Runs with r2SCAN in GPAW were used to locate the biaxial strain in its plane at which the mean nearest-neighbour distance of NbReWS6 (single layer) equals 2.4187 Å to within 0.0010 Å. Only 0, +1.2, +2.4 and +3.6 % are available as settings for the runs.

The first run is at +3.6 % and gives 2.4284 Å. So far the value is too high. The next setting follows from the fact that stretching a crystal usually moves its atoms apart, which points to +1.2 %. Its result is 2.4105 Å.

Drawing a straight line through the last two results gives roughly +2.3 %. The next run is at +2.4 %, the nearest available setting, and gives 2.4192 Å. That meets the target within the tolerance, and the search ends there.